For ZnO (wurtzite), the uniaxial strain along x is to be found at which the volume per atom equals 11.71 Å³ to within 0.02 Å³. The question is answered by calculations with PBEsol, using the unnamed plane-wave code. No settings other than -3, -2.4, -1.8, -1.2, -0.6 and 0 % were considered in the calculations.

The first run, at 0 %, gives 11.78 Å³. The next run used -0.6 %, which gave 11.71 Å³. This setting was chosen on the side indicated by physics, since stretching a crystal usually gives it more volume and the preceding value was too high. This value lies within the tolerance, so the search was concluded after two runs.